### Lattice parameter a of Cu (fcc) as a function of share of Cu replaced by Al

This search determines the share of Cu replaced by Al that gives Cu (fcc) a lattice parameter a of 3.90 Å within 0.02 Å. Each run is an r2SCAN calculation in VASP. The available settings are limited to 0, 25, 75 and 100 %.

Starting at 25 %, the result is 3.65 Å. The result lies below the target. With only one run the trend is unknown, so 0 % is tried next and gives 3.58 Å. The last step went the wrong way, so the next run is at 75 %, on the other side. It gives 3.89 Å. This is within the tolerance, and the search ends here.